The question: which of 11 yttrium-doped crystals has a change in volume per atom of 1.25 %, within 0.10 %? We calculate the change in volume per atom with r2SCAN in the unnamed code, one candidate at a time.

From earlier calculations we already know the distance to the site's neighbours of each candidate:

| candidate | crystal structure | defect | mean distance to neighbours (Å) |
|---|---|---|---|
| ThSi | Pnma | Y-doped, cell of 32 atoms | 3.0800 |
| Hf3N4 | I-43d | Y-doped, cell of 28 atoms | 2.4108 |
| CeCo2Si2 | I4/mmm | Y-doped, cell of 25 atoms | 3.0779 |
| Sc9ZrIn2 | P4/mmm | Y-doped, cell of 24 atoms | 3.2610 |
| Zr3HfC4 | Cmmm | Y-doped, −2.4% biaxial strain in the (110) plane, cell of 32 atoms | 2.3908 |
| LuS | rock salt | Y-doped, cell of 32 atoms | 2.7257 |
| MgZn2O3 | I-4m2 | Y-doped, −2.4% biaxial strain in the (001) plane, cell of 30 atoms | 2.1323 |
| In2S3 | R-3c | Y-doped, cell of 30 atoms | 2.7206 |
| LuH2 | fluorite | Y-doped, cell of 24 atoms | 2.2211 |
| Mg2Zn5O7 | R3m | Y-doped, cell of 42 atoms | 2.1360 |
| CaB3C3 | R3m | Y-doped, cell of 28 atoms | 2.7324 |

Earlier results give a guide for yttrium-doped crystals: when the distance to the site's neighbours is larger, the change in volume per atom is mostly smaller.

We begin with Y-doped MgZn2O3, which gives 2.82 %. That is too high, so next we take a crystal with a larger distance to the site's neighbours: Y-doped In2S3, whose distance to the site's neighbours is 2.7206 Å. It gives 1.23 %. That matches 1.25 % within the tolerance, so this crystal is our answer.